The aim here is to find the biaxial strain in the (001) plane at which the volume per atom of Ba3Ge2B6O16 (P-1) reaches 11.451 Å³ within 0.030 Å³, using PET-OMAD-S calculations in UPET 0.3.1. Runs are available at -2, -1, 0, +1 and +2 % and at no other settings, which means the setting in question can only be one of these.

A first calculation at 0 % yields 11.796 Å³. It is known that stretching a crystal usually gives it more volume. With the current value too high, this pointed the search toward -1 %, and the run there gave 11.622 Å³. Drawing a straight line through the two most recent points puts the target at roughly -2.0 %, and the run at -2 %, the nearest available setting, yields 11.452 Å³. This lies within the tolerance, so the search ends here after three runs.